Finding the biaxial strain in the (0001) plane at which SiC (P6_3mc) has the desired band gap

Calculations with revPBE, run in GPAW, are used to find the biaxial strain in the (0001) plane that gives SiC (P6_3mc) a band gap of 2.082 eV within 0.040 eV. The available settings are limited to 0, +1.5, +3 and +4.5 %, and no runs can be made at other values.

The first run, at +1.5 %, gives 2.186 eV.
Since the result lies above the target and the direction is not yet known, a second run is made at +4.5 %, giving 1.839 eV.
A linear estimate through the two latest runs gives about +2.4 %. The run at the nearest setting, +3 %, yields 2.002 eV.
No setting meets the tolerance. The target of 2.082 eV lies between the results for +1.5 % and +3 %, which are neighbouring settings, but neither result is close enough. The closer of the two is +3 %, with 2.002 eV. A straight line between the two results reaches the target at about +2.3 %.